Determination of the strain along [111] under uniaxial stress that gave TiN (rock salt) the wanted mean nearest-neighbour distance

At which strain along [111] under uniaxial stress does the mean nearest-neighbour distance of TiN (rock salt) come to 2.128 Å, within 0.001 Å? MEAM calculations in LAMMPS were used to find out. No runs could be made outside the settings -2, -1, 0, +1 and +2 %.

The starting point was 0 %. The result was 2.121 Å.

It was known that stretching a crystal usually moves its atoms apart. As the current value was too low, the search moved to +1 %, which gave 2.125 Å.

A straight-line estimate through the last two results gave roughly +1.8 %. Rounded to the nearest available setting, +2 %, this yielded 2.128 Å.

This satisfied the target value, 2.128 Å, within the tolerance. The search was stopped after three runs.